# Setting the density of Ni4Si3Ge (Pm) through the choice of share of Ni replaced by Pt

We want the share of Ni replaced by Pt at which Ni4Si3Ge (Pm) has a density of 6.35 g/cm³, to within 0.30 g/cm³. The runs use PBE in the unnamed code. The available settings are 0, 25, 50, 75 and 100 %. There are no runs at any other setting.

At 100 %, the result is 12.34 g/cm³.

We started at one end of the settings and landed too high. So the search continues on the only side left, with 50 %, giving 9.66 g/cm³.

The last step helped but fell short, so 25 % next. It gives 8.17 g/cm³.

Same direction, one step further: 0 %, with 6.45 g/cm³.

Inside the tolerance. The search finishes after four runs.